Among 15 crystals that contain oxygen, which one comes to a minimum direct gap of 2.139 eV, within 0.100 eV? To find out, PBE calculations are run in Quantum ESPRESSO 7.5, one crystal at a time.

From previous calculations, the mean nearest-neighbour distances of the candidates are:

| candidate | mean nearest-neighbour distance (Å) |
|---|---|
| TaAlO4 (P-4m2) | 1.913 |
| LaYSc2O6 (P-6m2) | 2.127 |
| Mg3ZnO4 (P2_1/m) | 2.123 |
| HfMoPbO6 (F-43m) | 2.043 |
| Rb2Hf2O5 (P4/mmm) | 2.239 |
| TiSi2O6 (C2) | 1.653 |
| Lu2Si2O7 (C2/m) | 1.739 |
| NaLiO (I4/mmm) | 1.980 |
| Li2ZnO2 (P2_1/c) | 1.917 |
| LuTaO4 (Cmmm) | 2.020 |
| Mg2SO (P4/mmm) | 2.399 |
| SiO2 (Cc) | 1.622 |
| Zr2Pb3O7 (I4/mmm) | 2.213 |
| GaBO3 (R-3c) | 1.512 |
| Ca2TiSnO6 (R3m) | 2.054 |

Earlier results for crystals that contain oxygen show that those with a larger mean nearest-neighbour distance mostly have a smaller minimum direct gap. This guides the choice of the next candidate.

1. We start with Ca2TiSnO6. Its minimum direct gap comes out as 3.165 eV.
2. Above the target. Next is Rb2Hf2O5, with a mean nearest-neighbour distance of 2.239 Å, which is larger. The calculation gives 1.984 eV.
3. The linear estimate from the last two results is a mean nearest-neighbour distance of about 2.215 Å. The closest remaining candidate is Zr2Pb3O7 (2.213 Å). It gives 2.122 eV.

That matches the target 2.139 eV within the tolerance, and the search ends after three runs.